## Screening crystals of space group R3 for a given band gap

Among 13 crystals of space group R3, the search looks for a band gap of 2.664 eV, allowing 0.100 eV. Each candidate is calculated separately with PBEsol in VASP.

Candidates, with their mean atomic mass as already known:

<table>
<tr><th>candidate</th><th>mean atomic mass (u)</th></tr>
<tr><td>Ni3PtGe4</td><td>82.7</td></tr>
<tr><td>K2Li2Ta3NbO12</td><td>46.0</td></tr>
<tr><td>MnCdCu2Cl6</td><td>50.7</td></tr>
<tr><td>CaMgSn2O6</td><td>39.8</td></tr>
<tr><td>Mg5CdO6</td><td>27.5</td></tr>
<tr><td>Ga2InN3</td><td>49.4</td></tr>
<tr><td>Ru4SiSn3</td><td>98.6</td></tr>
<tr><td>Mg2SiGeO6</td><td>24.5</td></tr>
<tr><td>Al4NiPt3</td><td>94.0</td></tr>
<tr><td>Co4Si3Ge</td><td>49.1</td></tr>
<tr><td>Al3InO6</td><td>29.2</td></tr>
<tr><td>Ni3SeS</td><td>57.4</td></tr>
<tr><td>Si3Sn</td><td>50.7</td></tr>
</table>

Among crystals of space group R3, a higher mean atomic mass has mostly gone with a smaller band gap in earlier results. The search uses this as a guide. The calculation for Ni3SeS comes first and yields 0.000 eV. The result falls short of the target. Next comes Mg2SiGeO6, whose mean atomic mass is lower at 24.5 u. Result: 4.656 eV. A straight line through the last two results puts the target at a mean atomic mass of about 38.6 u. Of the remaining candidates, CaMgSn2O6 comes nearest (39.8 u) and gives 2.683 eV. The search ends with this crystal.